### Strain along [1-100] under uniaxial stress as a means to set the density of MoP (P6_3/mmc)

This section finds the strain along [1-100] under uniaxial stress at which MoP (P6_3/mmc) has a density of 7.24 g/cm³, within 0.01 g/cm³. The runs use r2SCAN in the unnamed plane-wave code. Values can be obtained at -3, -1.5, 0, +1.5 and +3 %, but not in between.

Starting at −3 %, the value is 7.42 g/cm³. So far the value is too high. It is known that stretching a crystal usually lowers its density. The search therefore moves to 0 %, which gives 7.30 g/cm³. A straight line through the last two runs reaches the target at about +1.5 %. The nearest setting available is +1.5 %. It gives 7.24 g/cm³. This meets the target of 7.24 g/cm³ within the tolerance. The search is complete.